For ZrHfN2 (P4/mmm), the question is at which biaxial strain in the (001) plane the density reaches 10.40 g/cm³, within 0.02 g/cm³. Calculations with PBEsol in GPAW answer it one run at a time. The calculations can only be carried out at a fixed set of settings, namely 0, +0.8, +1.6 and +2.4 %.

The first run, at +2.4 %, gives 10.28 g/cm³. It is known that stretching a crystal usually lowers its density. Because the result obtained so far is too low, the next run uses +1.6 %, and it yields 10.41 g/cm³. The value now falls within the accepted range around the target, so the search is complete after two runs. Interpolated between the runs, the point of exactly 10.40 g/cm³ lies near +1.662 %.